The aim is to find, among 13 crystals that contain titanium, a crystal whose formation energy equals -0.43 eV/atom to within 0.04 eV/atom. Candidates are evaluated successively by PET-OMat-S calculations with UPET.

The following table gives the mean nearest-neighbour distance of the candidates, taken from previous calculations.

\begin{tabular}{lrr}
\hline
candidate & structure & mean nearest-neighbour distance (Å) \\
\hline
HfTi3N2 & Amm2 & 2.114 \\
Ti2PtIrSi4 & Pm & 2.433 \\
TiTa3P4 & Pm-3m & 2.521 \\
TiCoNi2Ge4 & Pm & 2.410 \\
Ti5Co & R-3m & 2.545 \\
Ti3NbMo4 & P4/mmm & 2.754 \\
Zr3TiAl3Ga & Pm & 2.898 \\
TiTaPtRu & Pmmm & 2.744 \\
TiV3Mo8 & P-4m2 & 2.731 \\
Ti4WCN4 & P3m1 & 2.139 \\
Zr3TiC4 & Pm-3m & 2.316 \\
TiMoSi3Ge & C2 & 2.535 \\
Ti3Mn3InP & Amm2 & 2.517 \\
\hline
\end{tabular}

As earlier results for crystals that contain titanium show, candidates whose mean nearest-neighbour distance is larger usually have a formation energy that is higher as well. The search is steered by this trend.

1. The search starts with TiTa3P4, which gives -0.60 eV/atom.
2. The value lies below the target. The next candidate, Ti5Co, has a larger mean nearest-neighbour distance of 2.545 Å and gives -0.10 eV/atom.
3. The result being too high, the search proceeds to TiMoSi3Ge, whose mean nearest-neighbour distance of 2.535 Å is smaller. It returns -0.44 eV/atom.

Its result meets the target of -0.43 eV/atom, so this is the crystal that was looked for.